Exercise: setting the density of CaPd2 (cubic Laves) by changing the pressure

Here the task is to tune the pressure until the density of CaPd2 (cubic Laves) is 7.709 g/cm³, within 0.040 g/cm³. The runs are done with r2SCAN in VASP 6.6.1. The settings you can choose from are 0, 4, 8 and 12 GPa, and nothing in between can be run.

We start at 0 GPa and get 7.417 g/cm³. We move to 8 GPa, since the value so far is too low and pressure raises the density. This run gives 7.917 g/cm³. A straight line through the last two runs reaches the target at about 4.7 GPa. The nearest available setting is 4 GPa, which gives 7.682 g/cm³. This lies within the tolerance of the target, so no further runs are needed.

The table below lists all the runs described above, in the order in which they were made.

```
pressure (GPa)  density (g/cm³)
0                         7.417
8                         7.917
4                         7.682
```